I search 9 crystals of two elements for a minimum direct gap of 0.95 eV, allowing 0.20 eV. One candidate at a time, I compute the minimum direct gap with LDA in SIESTA 5.4.2.

Earlier calculations give the volume per atom of each candidate, as listed below.

```
candidate  structure  volume per atom (Å³)
Si7Sn          I-42m                  21.4
SiO2            C2/m                   8.9
LiO         P6_3/mmc                   7.7
HfS3          P2_1/m                  19.0
HfO2            C2/m                  13.9
MgO            Pm-3n                  14.3
SrO2          I4/mmm                  13.2
MgF2            Pa-3                   9.8
MoO2             R3m                  10.7
```

Among crystals of two elements, a larger volume per atom has mostly gone with a smaller minimum direct gap in earlier results, and this guides my choice.

For SrO2, my first candidate, I obtain 2.58 eV. To bring the value down I need a larger volume per atom, so I calculate MgO (14.3 Å³) and find 2.84 eV. With MgO I went further from the target, contrary to the rule of thumb. The volume per atom alone does not decide the matter, and I go on. To bring the value down I need a larger volume per atom, so I calculate HfS3 (19.0 Å³) and find 0.89 eV. This crystal meets the requirement, and the search ends.